## How to set the strain along [111] under uniaxial stress so that BP (zinc blende) reaches a chosen minimum direct gap

At what strain along [111] under uniaxial stress does BP (zinc blende) reach a minimum direct gap of 3.24 eV, to within 0.03 eV? Calculations with PBE in Elk can settle this. The crystal structures were relaxed beforehand with PBEsol, not with the method used for these values. The settings available are -4.5, -3, -1.5 and 0 %. No other values can be run.

A first calculation at 0 % comes out at 3.42 eV. Too high on the first try, and that try was already at one end of the range. So the remaining candidates all lie on one side, and the next run uses −3 %, giving 3.07 eV. A linear estimate from the last two runs says about −1.5 %. So the next run is at −1.5 %, the nearest available, giving 3.25 eV. The result is within the tolerance around the target, which ends the search after three runs.